This section determines the biaxial strain in the (001) plane that brings the density of HfNiSi (half-Heusler) to 9.58 g/cm³ within 0.01 g/cm³. The calculations use PBEsol in Quantum ESPRESSO. Our calculations admit no settings other than -2.25, -1.5, -0.75 and 0 %.

We start the search at 0 %, which gives 9.32 g/cm³. So far the value is too low. Given that stretching a crystal usually lowers its density, the search turns to -0.75 %, where the calculation yields 9.41 g/cm³. The last two runs, joined by a straight line, point to roughly -2.17 %. We choose -2.25 %, the nearest available setting, and find 9.58 g/cm³. The value falls within the tolerance, which concludes the search.